The band gap of InS (single layer) is to be brought to 2.005 eV (tolerance 0.010 eV) by varying the strain along a shortest lattice vector under uniaxial stress. Each run uses PBE+D3(BJ)+SOC in SIESTA 5.4.2. The calculations can be done at -2.4, -1.2, 0, +1.2 and +2.4 % and at no other settings.

Initial setting +1.2 %. Result: 1.886 eV. The value is below the target, and the direction is not yet known. Second run at 0 % gives 1.967 eV. Same direction, further: run at -1.2 %, giving 2.033 eV. The target 2.005 eV falls between the results of the neighbouring settings -1.2 % and 0 %. Neither is within tolerance. Best available: -1.2 %, 2.033 eV. By linear interpolation the target would be reached near -0.7 %.